Which of the crystals that contain silicon has the effective electron mass we want

Among 11 crystals that contain silicon, which one has an effective electron mass of 0.20 mₑ, within 0.02 mₑ? We calculate the effective electron mass one candidate at a time with HSE06 in VASP.

Here is the minimum direct gap for each candidate, taken from earlier calculations:

```
candidate            structure  minimum direct gap (eV)
Ca2SiSnP4                  I-4                    2.573
Cu2HgSiS4                I-42m                    1.669
CdCuAgSiSe4                I-4                    1.425
TaIrSi            half-Heusler                    2.272
HfSiO4                I4_1/amd                    7.643
CaSiO3        cubic perovskite                    6.913
SiC                     P6_3mc                    4.413
SiO2                  P6_3/mmc                    7.186
Li2HgSiSe4               I-42m                    2.333
Ca2SiO4                 I4/mmm                    6.960
Ag2HgSiTe3Se                Cm                    0.871
```

We lean on earlier results for crystals that contain silicon here, which show that those with a larger minimum direct gap mostly also have a larger effective electron mass.

Our first pick is Ca2SiSnP4. It comes out at 0.59 mₑ. The result is too high, so a crystal with a smaller minimum direct gap comes next: Cu2HgSiS4, with a minimum direct gap of 1.669 eV. It gives 0.21 mₑ. The result for Cu2HgSiS4 is 0.21 mₑ, close enough to 0.20 mₑ, and that took two runs in total.